**Matching a wanted minimum direct gap within crystals of three elements**

This search looks among 11 crystals of three elements for one whose minimum direct gap equals 2.9 eV, within 0.1 eV. Candidates are calculated one after the other with PBEsol in Quantum ESPRESSO 7.5.

The table below lists the volume per atom of each candidate, taken from earlier calculations.

| candidate | structure | volume per atom (Å³) |
|---|---|---|
| Pb7Se3S4 | R3m | 26.756 |
| Si2BP | I-42d | 15.092 |
| ZrZnN2 | P3m1 | 12.062 |
| MgCN2 | P6_3/mmc | 10.856 |
| SiGe3O8 | C2 | 14.611 |
| WSnO5 | I4mm | 18.685 |
| Al3GaSb4 | Cm | 28.942 |
| Mg3ZnO4 | Pmm2 | 11.129 |
| AlB2P3 | I-4m2 | 14.188 |
| Ca3VN3 | Cmcm | 15.493 |
| Ca2SnO4 | Pbam | 12.909 |

Previous results for crystals of three elements point to a common trend, in which candidates with a larger volume per atom mostly have a smaller minimum direct gap. This trend is used to pick the next candidate.

1. The first crystal to be calculated is Ca3VN3, and the result is 1.0 eV.
2. To bring the value up, the next candidate should have a smaller volume per atom. The choice is MgCN2, at 10.856 Å³, which gives 3.9 eV.
3. By a straight line through the two latest results, the target lies near a volume per atom of 12.455 Å³. So next is ZrZnN2, at 12.062 Å³: 2.6 eV.
4. The last two results, joined by a straight line, meet the target at a volume per atom of about 11.784 Å³. Of the remaining crystals, Mg3ZnO4 (11.129 Å³) is closest. It gives 2.8 eV.

This value matches 2.9 eV within the tolerance, so this crystal is the one that was looked for.